This search goes through 10 crystals that contain germanium to find a mean nearest-neighbour distance of 2.147 Å within 0.030 Å. The calculations use PBE in the unnamed code, one candidate at a time.

The mean atomic mass is available for all candidates and appears in the following table.

| candidate | structure | mean atomic mass (u) |
|---|---|---|
| SiGeO4 | P-3m1 | 27.5 |
| SiGeC | Cm | 37.6 |
| Si4Ge5Sn2C | P3m1 | 60.4 |
| In2SiGeO7 | Imma | 40.2 |
| Hf4Co7Ge6 | Im-3m | 91.9 |
| Ge2Se3S | C2 | 69.0 |
| Si3Ge2C | P3m1 | 40.3 |
| MgZnGe2O6 | R3 | 33.1 |
| ZrGeO4 | P4/mmm | 38.0 |
| CuPdSiGe3 | R3m | 69.3 |

Earlier results for crystals that contain germanium show that those with a higher mean atomic mass mostly have a larger mean nearest-neighbour distance. This guides the choice among the candidates.

The search starts with Ge2Se3S, which gives 2.331 Å.

Since the value is too high, Si4Ge5Sn2C is taken next for its lower mean atomic mass of 60.4 u. The result is 2.347 Å.

Contrary to the expected trend, Si4Ge5Sn2C lies further from the target. The mean atomic mass alone does not decide the outcome. Since the value is too high, Si3Ge2C is taken next for its lower mean atomic mass of 40.3 u. The result is 2.165 Å.

The result agrees with the target of 2.147 Å within the tolerance. This crystal is the one looked for.